The question addressed was which of 9 films that contain bromine would have an electron affinity of 3.02 eV with a tolerance of 0.10 eV. Calculations with HSE06@PBE in GPAW 26.7.0 were performed on one candidate at a time. These calculations were performed on structures relaxed in advance with r2SCAN.

For each candidate, the band gap obtained in earlier calculations is listed in the table that follows.

| candidate | crystal structure | film | band gap (eV) |
|---|---|---|---|
| SrHBr(100) | P4/nmm | 10.5 Å | 4.678 |
| Si2Ge2Br(0001) | – | 13 Å, H-capped, Br at the surface | 1.072 |
| KAgBr2(10-10) | P-3m1 | 14.7 Å | 3.354 |
| LiBr(001) | rock salt | 8.3 Å | 5.930 |
| Cs2IBr(110) | P4/mmm | 12.4 Å | 4.577 |
| KBrO3(11-20) | R3m | 5.9 Å | 6.062 |
| K5Br2Cl3(100) | C2/m | 19.9 Å | 5.078 |
| Cs2SeBr6(111) | Fm-3m | 6.2 Å | 2.998 |
| AgBr(110) | rock salt | 14.0 Å | 2.027 |

In earlier results for films that contain bromine, crystals whose band gap was larger mostly had a smaller electron affinity. Candidates were chosen with this in mind. The search began with Si2Ge2Br(0001), which gave an electron affinity of 4.64 eV. To lower the result, a candidate with a larger band gap was selected, namely Cs2SeBr6(111) (2.998 eV). It gave 3.79 eV. By a linear estimate from the two latest results, the target corresponds to a band gap of about 4.743 eV. The closest remaining candidate, SrHBr(100) at 4.678 eV, yielded 1.27 eV. A straight line through the last two results put the target at a band gap of about 3.511 eV. Of the candidates left, KAgBr2(10-10) came nearest, at 3.354 eV, and it gave 3.07 eV. The value agreed with the target of 3.02 eV, so this crystal was taken as the one sought.